A search over the biaxial strain in the (100) plane for a given strain normal to the plane of HfTiNb2Si4 (Pm)

The exercise asked at which biaxial strain in the (100) plane the strain normal to the plane of HfTiNb2Si4 (Pm) reached 0.42 %, within 0.08 %. Calculations with PET-OMAD-S in UPET were used to answer it. The available settings were -1.5, -0.75, +0.75 and +1.5 %, and no calculations were made between or beyond them.

The first run, at -1.5 %, gave 0.88 %. The result so far was too high. Since a crystal that is stretched in a plane usually gets thinner across it, the next run used +0.75 %, which gave -0.39 %. Drawing a straight line through the last two results, we estimated the target at about -0.69 %. We ran at -0.75 %, the nearest available setting, and obtained 0.42 %. The result was close enough to 0.42 %, within the tolerance, and the search stopped here.